The task is to pick, from 13 crystals that contain lead, a crystal whose effective electron mass is 0.152 mₑ, within 0.030 mₑ. The effective electron mass is computed with SCAN in VASP, one candidate after another.

Here is the band gap for each candidate, taken from earlier calculations:

```
candidate,structure,band gap (eV)
RbPbBr3,Pnma,3.100
Si2SnPbO8,Cmmm,1.383
RbPbI2Br,P4/mmm,1.552
ZrAl2PbO6,P4/mmm,2.159
BaHf2PbO6,Pmm2,4.019
Ta2PbBi2O9,I4/mmm,2.066
BaWMoPbO8,I-4,3.796
CsPbBr3,Pnma,3.183
Nb2Pb4O9,P-3m1,2.603
PbSe,rock salt,0.567
KPbBr3,Pnma,3.605
BaTi2PbO6,Amm2,2.588
ZrPbBi2O6,Pmm2,1.086
```

For crystals that contain lead, earlier results show that those with a larger band gap mostly have a larger effective electron mass. That helps decide which candidate to try next.

The first candidate is ZrPbBi2O6, with an effective electron mass of 0.576 mₑ.

Since the result is too high, I moved to a crystal with a smaller band gap, namely PbSe (0.567 eV), which gives 0.141 mₑ.

So this is the one, and the search ends after two runs.